The goal is a density of 7.538 g/cm³ for CoNiSe2 (P-3m1), within 0.010 g/cm³. We vary the biaxial strain in the (0001) plane and calculate each setting with PET-OMat-S in UPET 0.3.1. The workflow accepts only -1, 0, +1 and +2 % as settings, so the answer has to come from this list.

Starting at 0 %, we obtain 7.620 g/cm³. The current value is too high. Physics tells us that stretching a crystal usually lowers its density. On that basis we pick +2 % next and get 7.442 g/cm³. A straight line through the last two points meets the target at roughly +0.9 %. At +1 %, the nearest setting, we get 7.534 g/cm³. This lies within the tolerance, so the search stops here after three runs.